Target shear modulus for TaNb5N6 (P-62m): search over share of Nb replaced by V

Goal: a shear modulus of 192.41 GPa for TaNb5N6 (P-62m), within 0.90 GPa, by varying the share of Nb replaced by V. All runs use PET-OMAD-S in UPET. Runs are possible only at 0, 20, 60, 80 and 100 %.

At 60 %, the first calculation gives 181.77 GPa. To find the direction from a result that is too low, a second run is made at 100 %, giving 191.79 GPa. This is within the tolerance, so the search ends.